We now ask which of 9 crystals that contain lithium has a maximum zone-centre phonon frequency without LO shift of 1873.9 cm⁻¹, within 5.0 cm⁻¹. The maximum zone-centre phonon frequency without LO shift is calculated with PBE+D3(BJ) in SIESTA, one candidate at a time. For reference, we list the mean nearest-neighbour distance of each candidate. These values come from earlier calculations.

| candidate | structure | mean nearest-neighbour distance (Å) |
|---|---|---|
| LiC | Immm | 1.729 |
| Li3LaBi2 | P-3m1 | 2.894 |
| BaLiP | P-62m | 2.996 |
| Li5BrCl4 | I4/mmm | 2.502 |
| Li3Bi | Fm-3m | 2.841 |
| LiAgCl2 | R-3m | 2.610 |
| Li2CuBr3 | P-3m1 | 2.683 |
| Li2Bi2SO3 | Imm2 | 2.276 |
| BaLiTeF | P4/nmm | 2.719 |

In earlier results for crystals that contain lithium, crystals whose mean nearest-neighbour distance is larger mostly have a maximum zone-centre phonon frequency without LO shift that is lower. This gives us a reasonable order in which to try the candidates.

We begin with LiAgCl2, which gives 295.1 cm⁻¹.

This is too low, so we turn to a crystal with a smaller mean nearest-neighbour distance: LiC, whose mean nearest-neighbour distance is 1.729 Å. It gives 1872.1 cm⁻¹.

This crystal is the one we were looking for, so the search ends here.